Screening crystals of space group I4/mmm that contain carbon for a target elastic constant C12

I looked for an elastic constant C12 of 159.5 GPa, within 7.0 GPa, among 11 crystals of space group I4/mmm that contain carbon. Each candidate was calculated in turn, using PBEsol in VASP. Below is what earlier calculations give for the formation energy of each candidate.

```
candidate  formation energy (eV/atom)
Zr2TiC3                         −0.85
Ti2MoCN2                        −1.25
Ti2VCN2                         −1.46
Hf2NbC3                         −0.91
ZrTi2CN2                        −1.52
YNi2B2C                         −0.56
Ti2NbCN2                        −1.47
Li2As2C                          0.27
HfTi2C3                         −0.90
LaC2                            −0.14
Nb2VCN2                         −0.99
```

The choice follows a trend seen for crystals of space group I4/mmm that contain carbon: where the formation energy is higher, the elastic constant C12 is mostly lower.

The first candidate was Hf2NbC3. Its elastic constant C12 came out at 173.8 GPa. The result was above the target. So I went to a higher formation energy and chose Zr2TiC3 (−0.85 eV/atom). That gave 143.0 GPa. That is too low, so I picked a crystal with a lower formation energy: HfTi2C3, at −0.90 eV/atom. It gave 155.8 GPa. That matches 159.5 GPa within the tolerance. This is the one. It took three runs.